## Which of the crystals that contain copper has the wanted bulk modulus

Among 14 crystals that contain copper, we look for one that reaches a bulk modulus of 148.60 GPa, within 5.00 GPa, calculating each candidate with PET-OMat-S in UPET.

The following table collects the volume per atom of the candidates, as earlier calculations give it.

| candidate | volume per atom (Å³) |
|---|---|
| Ni2Cu2Ir (I4/mmm) | 12.08 |
| Ti3Cu2Mo (P4/mmm) | 15.04 |
| YCu (CsCl type) | 20.91 |
| CoCu3 (Pmm2) | 11.58 |
| CdCu2SiS4 (Ama2) | 20.54 |
| CoCuPt (P3m1) | 13.11 |
| CoNiCu (P3m1) | 11.13 |
| Al4CoNi2Cu (Pmmm) | 12.21 |
| Zn5CuTe6 (P3m1) | 28.88 |
| Co4Cu5Pt3 (Pmm2) | 12.73 |
| Ti2AlCu (Pmmm) | 15.20 |
| Al3InCu2 (Fmm2) | 16.19 |
| GaCuSi (P-43m) | 16.14 |
| NiCuPt (half-Heusler) | 14.79 |

To choose among the candidates, the search uses what earlier results show for crystals that contain copper, namely that a larger volume per atom mostly comes with a lower bulk modulus.

For Ni2Cu2Ir, the first candidate, the calculated bulk modulus is 192.85 GPa. A larger volume per atom should bring the value down, so we try Al3InCu2 (16.19 Å³) and find 82.59 GPa. Joining the last two results by a straight line, we expect the target at a volume per atom of about 13.73 Å³. CoCuPt, at 13.11 Å³, lies nearest and gives 185.95 GPa. A straight line through the last two results puts the target at a volume per atom of about 14.22 Å³. Among the crystals left, NiCuPt comes nearest with 14.79 Å³, and it gives 149.06 GPa. This value meets the target of 148.60 GPa, so the search has found its crystal.